The mean nearest-neighbour distance of crystals that contain zinc: a targeted search

The question addressed here is which of 11 crystals that contain zinc has a mean nearest-neighbour distance of 2.7581 Å, within 0.0200 Å. The mean nearest-neighbour distance is calculated with r2SCAN+SOC in the unnamed code, one candidate at a time.

The table below lists the candidates together with their mean atomic masses, which are already known.

```
candidate      structure  mean atomic mass (u)
ZnSiAsP       I2_12_12_1                    50
ZnAg2SnS4            I-4                    66
ZnCuAgSnS4           I-4                    60
ZnHgS2            P6_3mc                    83
MgZn5Te6           P-31m                    93
HgZnTe2           P6_3mc                   130
Zn2TeSe              R3m                    84
Mg5ZnTe6           P-31m                    79
ZnPbTe2           I4/mcm                   132
ZnAg2SiSe2S2          C2                    66
HgZnTe2            P-4m2                   130
```

Among crystals that contain zinc, a higher mean atomic mass has mostly gone with a larger mean nearest-neighbour distance in earlier results, and the search makes use of this. The first crystal calculated is MgZn5Te6, with the result 2.8805 Å. As the value exceeds the target, the next candidate is chosen with a lower mean atomic mass. This is ZnHgS2 (83 u), which yields 2.3847 Å. A straight line through the last two results puts the target at a mean atomic mass of about 91 u. Of those left, Zn2TeSe comes nearest (84 u), and it gives 2.5038 Å. After three runs, no crystal satisfying the criterion has been found. The results obtained and the rule that directed the search indicate a mean atomic mass in the range from 84 u to 93 u for the wanted crystal. No candidate that has not yet been tried lies in this range. The nearest value recorded is 2.8805 Å, for MgZn5Te6.